The mean nearest-neighbour distance of W3MoTe8 (Pm) is to be brought to 2.708 Å, within 0.010 Å, by a suitable choice of share of Te replaced by Se. The calculations use PBE+D3(BJ) in GPAW. Only the settings 0, 12.5, 62.5, 75 and 100 % are available for runs.

The first run, at 75 %, gives 2.572 Å. The value is too low, but one run alone does not show the direction. A run at 62.5 % follows and gives 2.594 Å. The value moved toward the target without reaching it. Going further, to 12.5 %, gives 2.711 Å. Since this falls within the tolerance, the search is complete after three runs. Between the runs, the value would equal 2.708 Å at roughly 13.8 %.